The goal is a mean nearest-neighbour distance of 1.7026 Å, within 0.0007 Å, for Li3PO4 (Pnma), and the setting we vary is the biaxial strain in the (010) plane. All runs use PBEsol in the unnamed code. The calculations can only be carried out at 0, +1, +2 and +3 %, so the answer has to come from among these settings.

The search begins at 0 %, where the value is 1.6900 Å. Our current value is too low. Physics points the way here: stretching a crystal usually moves its atoms apart. Following that, we moved to +2 % and obtained 1.6985 Å. A straight line through the last two runs reaches the target at about +3.0 %. The nearest available setting is +3 %, and it gives 1.7031 Å. With that, the result sits within the tolerance of the target, and the search closes after three runs.